## Searching crystals of space group I-42d for a wanted minimum direct gap

The goal is a minimum direct gap of 1.727 eV, within 0.100 eV. The candidates are 12 crystals of space group I-42d. We calculate them one after the other with r2SCAN+D3(BJ)-ATM, using the unnamed code. Earlier calculations provide one more number per candidate, the mean nearest-neighbour distance. See the table.

| candidate | mean nearest-neighbour distance (Å) |
|---|---|
| CdGeAs2 | 2.49 |
| SnO2 | 1.94 |
| AlCuTe2 | 2.58 |
| GaCuSe2 | 2.40 |
| MgGeSb2 | 2.68 |
| MgGeN2 | 1.92 |
| GaAgSe2 | 2.47 |
| MgCdSe2 | 2.58 |
| MgGeAs2 | 2.47 |
| AlCuSe2 | 2.40 |
| MgCdO2 | 2.02 |
| InAgSe2 | 2.61 |

Earlier results for crystals of space group I-42d show a pattern. Those with a larger mean nearest-neighbour distance mostly have a smaller minimum direct gap. This guides our choice. Candidate 1 is GaCuSe2. We get a minimum direct gap of 0.622 eV. The result is too low. Next comes a crystal with a smaller mean nearest-neighbour distance. We take SnO2 (1.94 Å) and get 2.911 eV. This is too high. So we pick a crystal with a larger mean nearest-neighbour distance: MgCdO2, with 2.02 Å. It gives 1.688 eV. So this crystal is the one we wanted. We stop.